For Ti2N (I4_1/amd), which biaxial strain in the (001) plane brings the mean nearest-neighbour distance to 2.0397 Å, within 0.0009 Å? We calculate it with PBE, using VASP 6.6.1. Only -0.75, 0, +0.75 and +1.5 % are possible settings for a run here.

Starting from 0 %, we obtain 2.0518 Å. Too high, and with a single point the direction is unclear. A second run at +0.75 % gives 2.0458 Å.

Drawing a line through the last two points puts the target near +1.51 %. We take +1.5 %, the closest option, and get 2.0400 Å. That is within the tolerance, so the search stops here.

Laid out in one table, in the order they were done, the runs look like this:

| strain (%) | mean nearest-neighbour distance (Å) |
|---|---|
| 0 | 2.0518 |
| 0.75 | 2.0458 |
| 1.5 | 2.0400 |